The question is at which strain along [010] under uniaxial stress the transverse strain of AlWO4 (Cmmm) reaches -0.227 %, within 0.030 %. I answered it with HSE06 calculations in the unnamed code. Keep in mind that runs are only possible at -1.5, -0.75, +0.75 and +1.5 %, so the answer has to be one of those settings.

The first run, at +0.75 %, gives -0.144 %. The value so far is too high. Since a crystal that is stretched in one direction usually shrinks across it, the next setting to try is +1.5 %, which gave -0.279 %. The target of -0.227 % falls between the results for +0.75 % and +1.5 %, two neighbouring settings, yet neither one is close enough. +1.5 % comes nearest at -0.279 %. Interpolating linearly between them puts the target at roughly +1.21 %.